### A crystal with a given minimum direct gap among crystals of two elements

Which of 11 crystals of two elements has a minimum direct gap of 1.1 eV, within 0.1 eV? The minimum direct gap is calculated with r2SCAN+D3(BJ) in the unnamed code, one candidate at a time. Earlier calculations give the volume per atom of each candidate:

```
candidate    structure  volume per atom (Å³)
In2Se3           P-3m1                 25.86
WSe2            P6_3mc                 20.70
GaS               C2/m                 21.75
ZrSe2              R3m                 25.46
GeF4              C2/c                 13.93
WO2                R3m                 11.38
Nb2S5             Pmmn                 27.68
ZnS        zinc blende                 19.27
AsS2              C2/m                 21.44
HfS2              R-3m                 22.85
GeN2              Pa-3                  8.46
```

Earlier results for crystals of two elements show that those with a larger volume per atom mostly have a smaller minimum direct gap. This guides the choice. The first candidate is ZnS, with a minimum direct gap of 2.8 eV. To come down, the search turns to a larger volume per atom: In2Se3 (volume per atom 25.86 Å³) yields 0.9 eV. A linear estimate places the target near a volume per atom of 25.17 Å³. Of the remaining candidates, ZrSe2 (25.46 Å³) is closest and yields 1.1 eV. ZrSe2 gives 1.1 eV and meets the target. Total: three runs.